Aim of this experiment: find, among 14 crystals that contain zinc, one with a band gap of 3.44 eV (tolerance 0.10 eV). Method: r2SCAN in VASP, one candidate after the other. Before these calculations, all structures were relaxed with PBE.

The following table gives the known mean atomic mass of the candidates.

\begin{tabular}{lrr}
\hline
candidate & structure & mean atomic mass (u) \\
\hline
ZnPbS2 & R3m & 84 \\
ZnNiB & Pmn2\_1 & 45 \\
MgZnGe2O6 & C2/c & 33 \\
Zn3SiO5 & P4/nmm & 34 \\
Cu2ZnSnSe4 & I-4 & 78 \\
Zn2Cd2TeS3 & Pmm2 & 72 \\
ZnFe3C & Pm-3m & 49 \\
ZnCdO2 & Cm & 52 \\
Zn3TeSeS & Imm2 & 72 \\
LiZnCu2 & P4/mmm & 50 \\
ZnIn2O4 & spinel & 51 \\
ZnIr & NiAs type & 129 \\
ZnW6SiSe6 & P-6 & 119 \\
Mg2ZnO3 & Immm & 27 \\
\hline
\end{tabular}

The choice is guided by earlier results for crystals that contain zinc. In those, crystals with a higher mean atomic mass mostly show a smaller band gap.

1. The first calculation, for ZnFe3C, gives 0.00 eV.
2. That is too low, so a crystal with a lower mean atomic mass is next: Mg2ZnO3, with a mean atomic mass of 27 u. It gives 3.37 eV.

That meets the target of 3.44 eV, so the search stops with this crystal.